Among 12 crystals of space group Pm that contain nitrogen, which one reaches a band gap of 0.930 eV, to within 0.080 eV? Candidates are calculated one by one with PBEsol in SIESTA. The crystal structures had been relaxed with PBE before these calculations.

The mean atomic mass of each candidate is already known and is listed below.

```
candidate,mean atomic mass (u)
ScAl2InN4,33.7
Sc3Al3In2N8,34.8
YAl2BN4,26.2
Y3Al3In2N8,43.1
HfSi2Ge3N8,40.3
Ga3BSb4N8,51.2
Hf2Si3PbN8,54.3
YAlGa2N4,38.9
ZrSi5N8,24.6
V3Bi3N8,63.7
Al3In2As3N8,40.5
Zr2HfSi2GeN8,43.0
```

Among crystals of space group Pm that contain nitrogen, the mean atomic mass and the band gap have mostly moved in opposite directions in earlier results: where the mean atomic mass is higher, the band gap is usually smaller. The search uses this as a guide.

I start with Sc3Al3In2N8, which gives 1.778 eV. That is too high, so the next candidate should have a higher mean atomic mass: Y3Al3In2N8, with 43.1 u. It gives 0.918 eV. So this is the crystal that fits the target of 0.930 eV. The search ends after two runs.